Finding the pressure that gives ZnCdO2 (P3m1) a target mean nearest-neighbour distance

The target is a mean nearest-neighbour distance of 2.04 Å for ZnCdO2 (P3m1), with a tolerance of 0.01 Å. We vary the pressure and compute each setting with PBEsol in Quantum ESPRESSO. We restrict the calculations to the settings 0, 5, 10 and 20 GPa, since the setup admits no others.

We begin with a run at 20 GPa. It gives 1.96 Å. The current value is too low. Since pressure usually brings the atoms closer together, the search moves to 5 GPa, which gives 2.02 Å. A linear estimate from the last two runs places the target near 0.0 GPa. We run at 0 GPa, the closest setting available, and obtain 2.04 Å. That meets the tolerance, so no further run is needed.